This section looks for the share of Sc replaced by In at which the volume per atom of CuScO2 (R-3m) comes to 13.4 Å³ (to within 0.1 Å³). The calculations use PBEsol in VASP 6.6.1. The choice of settings is limited to 0, 33.3, 66.7 and 100 %, and no further values can be calculated.

Starting at 0 %, we obtain 12.6 Å³. With the first run already at an end of the range and its value too low, there was just one direction left to go. Moving that way to 66.7 % gave 13.4 Å³. Since this is close enough to 13.4 Å³, the search ends at this point.